Log: minimum direct gap of Li2TaNbO6 (R-3) as a function of biaxial strain in the (0001) plane

Using PBEsol in SIESTA, I vary the biaxial strain in the (0001) plane until the minimum direct gap of Li2TaNbO6 (R-3) is 2.96 eV to within 0.01 eV. I can only run the calculations at -0.8, 0, +0.8 and +1.6 %.

At 0 % the result is 2.92 eV. Too low. With a single point I cannot tell the direction, so I tried +1.6 % as well and got 2.85 eV. The last two runs, joined by a straight line, point to about -0.91 %. The closest I can take is -0.8 %, which gives 2.96 eV. That matches 2.96 eV within tolerance. Done.

The table below collects the runs from this entry in the order I ran them.

| strain (%) | minimum direct gap (eV) |
|---|---|
| 0 | 2.92 |
| 1.6 | 2.85 |
| -0.8 | 2.96 |